# Volume per atom across crystals with the antifluorite structure: a screening study

Among 8 crystals with the antifluorite structure, the search is for one with a volume per atom of 24.479 Å³ within 0.300 Å³, using rev-vdW-DF2 calculations in VASP, one candidate at a time. The following table gives the mean atomic mass of each candidate, which is already known.

| candidate | mean atomic mass (u) |
|---|---|
| Hf2Pd | 154.47 |
| Al2Pt | 83.01 |
| Na2Te | 57.86 |
| Al2Au | 83.64 |
| Mg2Pd | 51.68 |
| In2Au | 142.20 |
| Li2S | 15.31 |
| Al2Pd | 53.46 |

Guiding the choice is a trend seen in earlier results for crystals with the antifluorite structure, where a higher mean atomic mass mostly goes with a larger volume per atom. Starting with Al2Pd, the calculation gives 17.277 Å³. Since the result is below the target, the next candidate has a higher mean atomic mass. The choice is Al2Au (83.64 u), which gives 18.302 Å³. The value lies below the target, so the search turns to a higher mean atomic mass and takes In2Au, at 142.20 u. This gives 24.330 Å³. Here the search stops, since this crystal meets the target within the tolerance.